### A target band gap among crystals of space group Cc

Which of 8 crystals of space group Cc has a band gap of 1.8 eV, within 0.1 eV? The band gap is calculated with PBE in the unnamed code, one candidate at a time. Known mean atomic mass of the candidates:

```
candidate   mean atomic mass (u)
H7ClO3                       8.2
ZnBe2O3                     21.9
HfTaN3                      80.3
BeCd2S3                     55.0
ScNbP2SO12                  24.9
Cs                         132.9
Ga2BAs3                     62.5
AlIn2As3                    80.2
```

Earlier results for crystals of space group Cc show that those with a higher mean atomic mass mostly have a smaller band gap. This guides the choice of candidate.

For Ga2BAs3, the first candidate, the band gap comes out as 0.9 eV. Below the target. ScNbP2SO12 has a lower mean atomic mass, 24.9 u, and gives 2.5 eV. Linear estimate: a mean atomic mass of about 41.3 u. Nearest remaining candidate: BeCd2S3, at 55.0 u. Result: 1.8 eV. The result lies within the tolerance, so this is the crystal being sought.